Finding the share of Si replaced by Ge that gives W2MoSi6 (Immm) a chosen lattice parameter a

The aim is to find the share of Si replaced by Ge at which W2MoSi6 (Immm) has a lattice parameter a of 3.226 Å, to within 0.001 Å. Each trial setting is calculated with PBE using VASP 6.6.1. Runs are available at 0, 5.56, 8.33 and 16.67 % and at no other settings.

The search opens with a run at 8.33 %, which gives 3.236 Å. The result is too high, but a single run says nothing about which way to go. A second run at 5.56 % gives 3.233 Å. The change was in the right direction but too small. Going further, to 0 %, gives 3.226 Å. This is within the tolerance, so the search is complete.

Each of the runs above appears in the table below, in the order it was made.

| share replaced (%) | a (Å) |
|---|---|
| 8.33 | 3.236 |
| 5.56 | 3.233 |
| 0 | 3.226 |